Which thickness of a film with (110) faces yields a band gap of 3.17 eV (within 0.02 eV) for Na4H3F (P4/mmm)? We answer with LDA calculations in CP2K 2026.2. All structures were relaxed with PBE before these calculations. Runs are possible at 4.8, 7.2, 9.6 and 12 Å, and at no other setting.

The search begins at 9.6 Å, which gives 3.45 eV. The value is too high. A single run cannot show the direction, so a second run at 4.8 Å follows and gives 3.16 eV. This matches the target 3.17 eV within the tolerance, so no further run is needed. The search uses two runs.